At what thickness of a film with (11-20) faces is the mean nearest-neighbour distance of CoRh (WC type) equal to 2.422 Å, within 0.002 Å? SevenNet-l3i5 calculations in SevenNet give the answer. The available settings are 3.9, 5.2, 6.5 and 7.9 Å, and no others can be run.

The first run, at 6.5 Å, gives 2.404 Å. The value is below the target. With one run the direction is unknown, so a second run follows at 5.2 Å. It gives 2.423 Å. Close enough to the target. Search finished after two runs.